### On the biaxial strain in the (10-10) plane required for a given band gap in Mg4ZnO5 (R-3m)

The aim is to find the biaxial strain in the (10-10) plane at which Mg4ZnO5 (R-3m) has a band gap of 3.285 eV, to within 0.020 eV. Calculations were carried out with PBE in VASP. The setting may take the values -3, -1.5, 0, +1.5 and +3 % and no others.

At 0 %, the initial calculation yields 3.217 eV. The value is too low. To establish which way to move, a further run is made at +3 %, with the result 2.762 eV. Since the last change was in the wrong direction, -1.5 % is tried instead and yields 3.337 eV. Neither -1.5 % nor 0 %, the two neighbouring settings whose results enclose 3.285 eV, comes within the tolerance. The nearer result belongs to -1.5 % and amounts to 3.337 eV. A linear estimate between the two points gives about -0.8 % for the target.